Which of the crystals that contain tin meets a target minimum direct gap

This search looks for a minimum direct gap of 0.5 eV, within 0.1 eV, among 12 crystals that contain tin, calculating one candidate at a time with rSCAN in GPAW. The crystal structures were relaxed beforehand with r2SCAN.

The mean atomic mass is already known for every candidate:

| candidate | mean atomic mass (u) |
|---|---|
| CdSnSeS (R3m) | 86 |
| Cu2ZnSnS4 (I-4) | 55 |
| Si2SnO6 (C222) | 30 |
| BaHf2SnO6 (Pmm2) | 71 |
| ZrTiSn2O6 (P4/mmm) | 47 |
| SnC (wurtzite) | 65 |
| Sr2ZrSnO6 (Fm-3m) | 48 |
| Si2GeSnO8 (C2) | 31 |
| KSnAs (P6_3mc) | 78 |
| KSnP (P6_3mc) | 63 |
| Si2SnCO8 (C2) | 26 |
| KSnSb (P6_3mc) | 93 |

Within crystals that contain tin, earlier results indicate that the minimum direct gap is mostly smaller where the mean atomic mass is higher. This guides which candidate comes next.

Candidate one is KSnAs, at 0.7 eV.

Since the result lies above the target, CdSnSeS comes next, with a higher mean atomic mass of 86 u. Its value is 0.8 eV.

Contrary to the rule, the result for CdSnSeS is further from the target. Other factors besides the mean atomic mass play a part, and the search proceeds. A higher mean atomic mass should lower the result, so KSnSb (93 u) follows and gives 0.5 eV.

This is the crystal the search was looking for.